Calculations with PET-MAD-S 1.6, performed in UPET 0.3.1, are used to determine the biaxial strain in the (10-10) plane at which the density of TaWN2 (P-6m2) equals 16.06 g/cm³ to within 0.02 g/cm³. Calculations are available only at the following settings: -2.25, -1.5, -0.75 and 0 %.

The first run, at 0 %, gives 15.60 g/cm³. The result up to this point is too low. Given that stretching a crystal usually lowers its density, the setting -1.5 % is examined next. It gives 15.90 g/cm³.

A linear estimate from the two latest runs gives approximately -2.30 %. The nearest available setting is -2.25 %, where the result is 16.05 g/cm³. The target of 16.06 g/cm³ is thereby met within the tolerance, and the search stops here.